### MoSn3S8 (R-3m): mean nearest-neighbour distance as a function of biaxial strain in the (0001) plane

This entry seeks the biaxial strain in the (0001) plane at which MoSn3S8 (R-3m) has a mean nearest-neighbour distance of 2.5042 Å. A deviation of 0.0008 Å is accepted. The runs use r2SCAN in VASP. Each run must use one of the settings -1.2, 0, +1.2 and +2.4 %.

Run one is at 0 %. It gives 2.4985 Å.

The value so far is too low. It is known that stretching a crystal usually moves its atoms apart. The next setting is chosen on the side this points to. That setting is +1.2 %. It gives 2.5024 Å.

The value moved toward the target without reaching it. The next setting is +2.4 %. It yields 2.5062 Å.

The results for +1.2 % and +2.4 % straddle 2.5042 Å. The two settings are neighbours, so no setting lies between them. Neither result is close enough. The closest setting is +1.2 %, with a value of 2.5024 Å. The target would be reached at about +1.8 % on a straight line.